### Finding the biaxial strain in the (010) plane at which Al2GaP3 (Cc) reaches a target density

Calculations with PET-MAD-S 1.6+D3(BJ) in UPET are used to determine the biaxial strain in the (010) plane at which the density of Al2GaP3 (Cc) equals 2.82 g/cm³, within a tolerance of 0.01 g/cm³. The setup permits calculations at 0, +1.2, +2.4 and +3.6 %, and no other values can be chosen.

The run at +2.4 % serves as a starting point and gives 2.87 g/cm³. The value obtained so far is too high. Since stretching a crystal usually lowers its density, the next run uses +3.6 %, which gives 2.82 g/cm³. The result falls within the tolerance, and the search stops after two runs.